## Setting the formation energy of MgZn3Cd2O6 (Cm) through the share of Zn replaced by Co

For MgZn3Cd2O6 (Cm), I look for the share of Zn replaced by Co at which the formation energy comes to -1.413 eV/atom, within 0.030 eV/atom, using PBE in VASP. I can run the calculations at 0, 33.3, 66.7 and 100 % and at no other settings.

The first result, at 66.7 %, is -1.206 eV/atom.

The value is too high. With only one run I cannot tell the direction, so I try 100 % next and get -1.075 eV/atom.

A straight line through the last two results points to about 14 %. I run 0 %, the closest setting available, and it gives -1.477 eV/atom.

The results at 0 % and 66.7 % lie on either side of the target, so 33.3 % is next. It gives -1.343 eV/atom.

Although -1.413 eV/atom falls between the results for the neighbouring settings 0 % and 33.3 %, neither of them comes within the tolerance, so the search ends without a match. Of the two, 0 % comes closest with -1.477 eV/atom, and interpolating linearly between them puts the target near 16 %.